Goal for Ge (diamond): find the share of Ge replaced by Sn that gives a heat capacity at 300 K of 23.88 J/(K·mol of atoms), to within 0.05 J/(K·mol of atoms). Runs are done in UPET 0.3.1 at the PET-OMAD-S level. The available settings are 0, 37.5, 50, 87.5 and 100 %, and no others can be run.

The first setting tried is 37.5 %, which gives 23.71 J/(K·mol of atoms).

With the value below target, the next run goes to 50 % to see the trend. It gives 23.85 J/(K·mol of atoms). Done after two runs. The setting 50 % gives 23.85 J/(K·mol of atoms).